## Picking one of the crystals that contain scandium by its volume per atom

We want to find, among 14 crystals that contain scandium, one whose volume per atom is 21.43 Å³ to within 0.60 Å³. Each candidate is calculated in turn with SevenNet-0 in SevenNet.

Each candidate's mean atomic mass is known in advance, as shown in the following table.

| candidate | structure | mean atomic mass (u) |
|---|---|---|
| La2Sc4GaInN8 | Cmmm | 47 |
| ScAlB2N4 | P3m1 | 19 |
| KScHf2O6 | I-42m | 54 |
| Sc2ZnN2F2 | F-43m | 32 |
| ScBSb2 | Amm2 | 75 |
| Sr2ScBiO6 | P4/mmm | 53 |
| LaScSi | I4/mmm | 71 |
| YScO3 | R3 | 36 |
| YSc2InN4 | P4/mmm | 44 |
| Sc2Ge2O7 | C2/m | 32 |
| ScTaO4 | Pc | 48 |
| Sc2GeTe4 | I-4m2 | 96 |
| ScAlBi2O6 | P-6m2 | 59 |
| ScBiO3 | R3c | 60 |

Among crystals that contain scandium, a higher mean atomic mass has mostly gone together with a larger volume per atom in earlier results. We use this to choose the next candidate.

For ScAlB2N4, the first candidate, the calculation yields 9.00 Å³.

Below target. The next choice is ScBiO3, with a higher mean atomic mass of 60 u. Its result is 14.06 Å³.

Because the result is too low, we choose Sc2GeTe4 next, whose mean atomic mass of 96 u is higher. Its value is 29.63 Å³.

Drawing a straight line through the two latest results suggests a mean atomic mass of roughly 77 u. The closest remaining crystal is ScBSb2, at 75 u, which yields 21.53 Å³.

That matches the target of 21.43 Å³ closely enough, and this crystal is the one the search was after.